### Finding the strain along [0001] under uniaxial stress that gives ScAl2In3N6 (P3m1) a chosen band gap

We want to find the strain along [0001] under uniaxial stress at which ScAl2In3N6 (P3m1) has a band gap of 0.531 eV, with a tolerance of 0.020 eV. To do this, we run LDA calculations in CP2K at several settings. Before these calculations, the structures had been relaxed with another method, PBEsol. Keep in mind that the search is limited to the settings 0, +1.5, +3 and +4.5 %, because runs can only be carried out at these.

The first run, at 0 %, gives 0.842 eV.

With the starting setting at one extreme and its result too high, the remaining options all lay in one direction. Following that direction, +1.5 % was run next and gave 0.751 eV.

From a linear estimate based on the last two runs, about +5.1 % should reach the target. The closest setting available is +4.5 %, giving 0.532 eV.

The value is within the tolerance, which completes the search after three runs.